Search among films that contain tungsten for a crystal with a prescribed density of states near the Fermi level

The question addressed was which of 13 films that contain tungsten attains a density of states near the Fermi level of 0.45 states/eV per atom, within 0.03 states/eV per atom. The density of states near the Fermi level was calculated successively for single candidates, using PBEsol with VASP.

The table below gives the mean nearest-neighbour distance of each candidate, as obtained in earlier calculations.

| candidate | crystal structure | film | mean nearest-neighbour distance (Å) |
|---|---|---|---|
| TaW6(10-10) | R-3 | 6.8 Å | 2.636 |
| Ta2W3Si10(110) | – | 11 Å, Ta at the surface | 2.579 |
| WPb2(0001) | P6_222 | 7.6 Å | 2.877 |
| W3Si4Ge2(001) | – | 12 Å, Ge at the surface | 2.594 |
| WB2(10-10) | P6_3/mmc | 10.1 Å | 1.901 |
| Ti2WMoC4(010) | C2/m | 7.6 Å | 2.076 |
| WP(100) | I4_1md | 8.0 Å | 2.389 |
| TaW2(001) | – | 14 Å, W at the surface | 2.713 |
| RuWP2(010) | Pmn2_1 | 5.8 Å | 2.390 |
| AlWN2(11-20) | P3m1 | 7.4 Å | 1.880 |
| WMoSi4(101) | P4/mmm | 8.9 Å | 2.541 |
| TaWO4(100) | – | 10 Å, O at the surface | 1.969 |
| WMo2Si6(010) | Immm | 7.8 Å | 2.525 |

Earlier results for films that contain tungsten show that those with a larger mean nearest-neighbour distance mostly have a higher density of states near the Fermi level. This is used to guide the choice of candidates. WPb2(0001) was calculated first, yielding a density of states near the Fermi level of 1.26 states/eV per atom. Since the last result was too high, a candidate with a smaller mean nearest-neighbour distance was taken. For WB2(10-10) (1.901 Å), 0.22 states/eV per atom was obtained. A linear estimate from the last two results indicated a mean nearest-neighbour distance of about 2.117 Å. The nearest remaining candidate, Ti2WMoC4(010) (2.076 Å), yielded 0.54 states/eV per atom. A linear estimate from the last two results placed the target at a mean nearest-neighbour distance of about 2.027 Å. The nearest candidate left was TaWO4(100) (1.969 Å), which gave 0.46 states/eV per atom. This crystal is therefore the one that was sought, and the search is ended.